The share of Br replaced by Cl is sought at which AgBr (zinc blende) has a refractive index of 1.97 (tolerance 0.01). Runs are done with r2SCAN in the unnamed code. Calculations are restricted to the settings 0, 25, 50, 75 and 100 %.

Starting at 50 %, the result is 1.94. Too low. With one point the trend is unknown, so 0 % is tried next, giving 2.00. A straight line through the two latest points meets the target near 25 %, so 25 % is chosen. Result: 1.97. That meets the target of 1.97 within the set tolerance, so no further runs are needed.